In this example we search for a value of the pressure. At that value, the density of HfSe2 (CdI2 type) should be 7.700 g/cm³, give or take 0.030 g/cm³. We use PBE+D3(BJ) in VASP for every run. Keep in mind that only a few settings are available. They are 0, 1, 2 and 4 GPa.

First we try 4 GPa. We obtain 8.387 g/cm³. The current value is too high. Here the physics helps, since pressure raises the density. The next setting is therefore 1 GPa. It gives 7.903 g/cm³. A linear estimate from the last two runs points to about -0.3 GPa. We cannot use that exact value. The closest setting is 0 GPa, and it gives 7.692 g/cm³. We have hit the target within the tolerance. The search is over.